## Matching a desired formation energy across crystals that contain strontium

We sought which of 8 crystals that contain strontium has a formation energy of -1.37 eV/atom, within 0.04 eV/atom, calculating the formation energy one candidate at a time with r2SCAN+rVV10 in VASP 6.6.1. The following table lists the mean atomic mass, already known, for each of the candidates.

| candidate | structure | mean atomic mass (u) |
|---|---|---|
| SrSn3O4 | Cm | 63 |
| SrMgO2 | P4/mmm | 36 |
| SrMgTe2 | P4/mmm | 92 |
| SrMgSe2 | P4/mmm | 67 |
| SrSnBr2O2 | P4mm | 66 |
| SrCaZr2O6 | P4/mmm | 41 |
| BaSrPb2O6 | P4mm | 74 |
| SrMgS2 | P4/mmm | 44 |

For crystals that contain strontium, earlier results indicate that the formation energy is mostly higher where the mean atomic mass is higher. We use this to guide the choice.

The first candidate is SrMgSe2, with a calculated formation energy of -1.75 eV/atom. As the result is too low, BaSrPb2O6 was taken next because of its higher mean atomic mass, 74 u, and it gives -1.96 eV/atom. This result for BaSrPb2O6 goes against the rule of thumb, moving away from the target, and so the mean atomic mass cannot be all that matters. Being too low, this led us to a candidate with a higher mean atomic mass, namely SrMgTe2 (92 u), for which the calculation gives -1.37 eV/atom. As this value agrees with -1.37 eV/atom within the tolerance, this is the crystal sought, and the search ends here.